Search among crystals of space group P4/nmm for a target c-axis phonon-limited resistivity at 300 K

The question was which of 8 crystals of space group P4/nmm had a c-axis phonon-limited resistivity at 300 K of 65.5 μΩ cm, within 2.0 μΩ cm. It was answered by PBEsol calculations in the unnamed code, one candidate after another. Earlier calculations had already given the Drude plasma energy for every candidate, as shown in the following table.

```
candidate  Drude plasma energy (eV)
TiGeSb                         4.00
ZrCu                           5.02
LiAlSi                         2.32
VSiGe                          4.51
LaRuC                          3.53
ZrAu                           4.55
ZrAg                           4.59
ZrTiSi                         3.72
```

In earlier results for crystals of space group P4/nmm, those with a higher Drude plasma energy mostly had a lower c-axis phonon-limited resistivity at 300 K, and this trend guided the search. The search began with ZrCu, whose c-axis phonon-limited resistivity at 300 K came out as 20.0 μΩ cm. Since the value was too low, ZrAg was calculated next, as its Drude plasma energy of 4.59 eV was lower. The result was 15.9 μΩ cm. The result for ZrAg moved away from the target, against the rule of thumb, so the Drude plasma energy was not all that mattered. The search continued. Being too low, this pointed to a crystal with a lower Drude plasma energy. The choice was TiGeSb, with 4.00 eV, and it gave 60.6 μΩ cm. A linear estimate from the last two results placed the target near a Drude plasma energy of 3.94 eV. The closest remaining candidate was ZrTiSi, at 3.72 eV, which gave 64.8 μΩ cm. The search ended here, since this crystal was the one being looked for.